## Screening crystals of three elements for a target mean nearest-neighbour distance

We go through 11 crystals of three elements one at a time, computing the mean nearest-neighbour distance with HSE06 in VASP, until one lands within 0.02 Å of 2.27 Å. For guidance we list the known mean atomic mass of each candidate:

| candidate | structure | mean atomic mass (u) |
|---|---|---|
| ZrSeO | P4/nmm | 62 |
| InCuSe2 | I-42d | 84 |
| Li4IN | R-3m | 28 |
| AlAuTe2 | I-42d | 120 |
| Sc3GaN4 | Cmmm | 33 |
| HgCdSe2 | P4/mmm | 118 |
| Sr6GeO8 | Fm-3m | 48 |
| GaCuS2 | I-42d | 49 |
| Hf3TiSe8 | P1 | 101 |
| Ca3SnO | Pm-3m | 51 |
| Pb2Bi2O7 | Fd-3m | 86 |

Among crystals of three elements, a higher mean atomic mass mostly goes with a larger mean nearest-neighbour distance, according to earlier results. The search uses this to pick candidates.

Starting candidate GaCuS2. Result: 2.30 Å. That is too high, so we move to a crystal with a lower mean atomic mass: Sr6GeO8, at 48 u. It gives 2.27 Å. This crystal fits 2.27 Å, so the search closes after two runs.